Surface energy of ZrMoP2 (P-6m2) as a function of thickness of a film with (11-20) faces

This section describes a search for the thickness of a film with (11-20) faces that brings the surface energy of ZrMoP2 (P-6m2) to 2.294 J/m², within 0.002 J/m². All runs use PBEsol in GPAW 26.7.0. The set of admissible settings is restricted to 4.9, 6.6, 8.2 and 9.9 Å.

A first calculation is carried out at 4.9 Å. It gives 2.157 J/m². At the extreme setting used first, the computed value is too low. The remaining settings lie on a single side, and 6.6 Å is taken next. It gives 2.294 J/m². As this lies within the tolerance, the search terminates here.